Search for a target maximum atomic orbital moment among titanium-doped crystals

Among 11 titanium-doped crystals, a crystal is sought whose maximum atomic orbital moment equals 0.05 μB, within 0.01 μB. Each candidate is calculated in turn with PBEsol+SOC in VASP. For the relaxation of the structures, which was done first, r2SCAN was used. Values of the maximum atomic spin moment, taken from earlier calculations, are shown for every candidate in the table.

| candidate | crystal structure | defect | max. spin moment of an atom (μB) |
|---|---|---|---|
| AlNi | CsCl type | Ti-doped, cell of 32 atoms | 0.62 |
| Mg2AlAgTe4 | I-42m | Ti-doped, cell of 40 atoms | 0.88 |
| GeTe | R3m | Ti-doped, cell of 32 atoms | 1.43 |
| YVO4 | I4_1/a | Ti-doped, cell of 24 atoms | 0.14 |
| InHgAsSe | R3m | Ti-doped, cell of 28 atoms | 0.66 |
| MgSe | zinc blende | Ti-doped, cell of 54 atoms | 1.49 |
| YCuO2 | R-3m | Ti-doped, cell of 28 atoms | 0.76 |
| AlAgS2 | I-42d | Ti-doped, cell of 32 atoms | 0.80 |
| La2O3 | P-3m1 | Ti-doped, cell of 45 atoms | 0.56 |
| SrMoO4 | I4_1/a | Ti-doped, cell of 24 atoms | 0.52 |
| CaWO4 | I4_1/a | Ti-doped, cell of 24 atoms | 0.50 |

Guided by earlier results for titanium-doped crystals, in which a larger maximum atomic spin moment mostly came with a larger maximum atomic orbital moment, the search picks its candidates accordingly. The search starts with Ti-doped AlNi, whose maximum atomic orbital moment is found to be 0.00 μB. This is too low, so a crystal with a larger maximum atomic spin moment comes next: Ti-doped GeTe, whose maximum atomic spin moment is 1.43 μB. It gives 0.05 μB. Since its value falls within the tolerance, this crystal is the one sought.